To pin down the biaxial strain in the (0001) plane at which AgPtRu2 (P3m1) had a density of 14.74 g/cm³, within 0.06 g/cm³, a series of PET-MAD-S 1.6 runs was made in UPET. Only a fixed set of settings was available for the simulations: -3, -1.5, 0, +1.5 and +3 %.

The initial run was made at 0 % and gave 14.12 g/cm³.

With the current value too low, the search drew on a basic fact: stretching a crystal usually lowers its density. Following it, the next run was made at -3 % and gave 14.73 g/cm³. That settled it. The result lay within the tolerance, and two runs had been enough.